Finding the biaxial strain in the (110) plane at which ZrTi3O8 (P-4m2) reaches a target minimum direct gap

This part of the report searches for the biaxial strain in the (110) plane that gives ZrTi3O8 (P-4m2) a minimum direct gap of 2.14 eV, within 0.01 eV, based on calculations with PBE in VASP. Only the settings -3.6, -2.4, -1.2 and 0 % were available for the runs.

The first run, at 0 %, gives 2.20 eV. Run one used an end setting and came out too high. That leaves settings on one side only. Next is −2.4 %, which gives 2.13 eV. This meets the target of 2.14 eV within the tolerance, which brought the search to an end.